## Finding the strain along [0001] under uniaxial stress at which BP (wurtzite) reaches a target minimum direct gap

The task is to tune the strain along [0001] under uniaxial stress for BP (wurtzite) until its minimum direct gap is 2.590 eV, give or take 0.010 eV. Each run is a GFN1-xTB calculation in tblite. Only -3.6, -2.4, -1.2 and 0 % can be used as settings.

At 0 %, the first run gives 2.621 eV. The first run used the setting at one end of the range, and its value came out too high. Only settings on one side remain, so −2.4 % is next. It gives 2.524 eV. Draw a straight line through the last two points. It hits the target near −0.8 %. The next run is at −1.2 % and gives 2.572 eV. Result: no setting works. −1.2 % and 0 % sit next to each other and bracket 2.590 eV. Neither is close enough. The nearest is −1.2 % at 2.572 eV. Interpolating linearly between them gives about −0.8 %.